## The biaxial strain in the (0001) plane at which AlBSbAs (R3m) reaches a chosen Fermi velocity

At which biaxial strain in the (0001) plane does AlBSbAs (R3m) have a Fermi velocity of 3.893 ×10⁵ m/s, within 0.030 ×10⁵ m/s? To find out, we run PBE+D3(BJ) calculations in CP2K 2026.2 at several settings. Calculations are available only at -0.75, 0, +0.75 and +1.5 %, so the answer has to be chosen from among these settings.

We begin at 0 % and obtain 4.076 ×10⁵ m/s. That lies above the target. To learn which way to move, we add a run at +1.5 %, which gives 3.772 ×10⁵ m/s. Drawing a straight line through the last two results, we expect the target near +0.90 %. We therefore run at +0.75 %, the closest available setting, and obtain 3.884 ×10⁵ m/s. That is close enough to the target, and the search is complete after three runs.